## Tuning the transverse strain of YHSe (P-6m2) by strain along [11-20] under uniaxial stress

This entry determines the strain along [11-20] under uniaxial stress at which the transverse strain of YHSe (P-6m2) reaches -0.472 %, within 0.050 %, using PBEsol calculations in GPAW. Runs exist for -2.4, -1.2, +1.2 and +2.4 % only.

The search begins at -2.4 %, with a result of 0.494 %. The value so far is too high. Since a crystal that is stretched in one direction usually shrinks across it, the next setting is -1.2 %, on the side this points to. It gives 0.243 %. On a straight line through the previous two results the target falls at about +2.2 %. Running at +2.4 %, the nearest setting, gives -0.461 %. With that, the result lies within the tolerance, and the search stops after three runs.